## GaInSb2 (P3m1): adjusting biaxial strain in the (0001) plane to obtain a required density

At which biaxial strain in the (0001) plane does the density of GaInSb2 (P3m1) reach 5.61 g/cm³, within 0.02 g/cm³? This is determined here through PBE calculations in GPAW 26.7.0. Calculations are available only at the following settings: -3, -2, -1 and 0 %.

Starting at −2 %, the value obtained is 5.56 g/cm³.

At this stage the result is too low. It is known that stretching a crystal usually lowers its density. The search therefore moves to −3 %, where the value is 5.64 g/cm³. Although the target of 5.61 g/cm³ lies between the results for the neighbouring settings −3 % and −2 %, neither is within the tolerance. The closest result belongs to −3 %, namely 5.64 g/cm³. By linear interpolation, the target would be reached at approximately −2.6 %.